Locating a prescribed density among crystals that contain cobalt

Which of 10 crystals that contain cobalt has a density of 15.734 g/cm³, to within 0.300 g/cm³? To answer this, candidates are calculated one after another with PBEsol, using VASP 6.6.1.

Each candidate's mean atomic mass, known beforehand, is given in the following table.

```
candidate        structure  mean atomic mass (u)
CoPd4PtSiGe2            Pm                    95
CoNiCu2                 Cm                    61
Fe4CoO5             I4/mmm                    36
CoSiGe        half-Heusler                    53
CoPd6PtSi8              Pm                    70
Fe2CoPdB4               Pm                    40
Co6GeSnC2           P4/mmm                    57
Fe3Co2Ni7            P-4m2                    58
FeCo4Pt3            I4/mmm                   110
GaCoRe2            Heusler                   125
```

The choice among the candidates draws on earlier results for crystals that contain cobalt, in which those with a higher mean atomic mass mostly also have a higher density.

The search started from Fe3Co2Ni7, for which the calculated density is 9.109 g/cm³. Since the value falls short of the target, the next candidate was chosen with a higher mean atomic mass. This is GaCoRe2, at 125 u, and the result was 15.832 g/cm³. The result matches the target of 15.734 g/cm³, so this is the crystal that was looked for.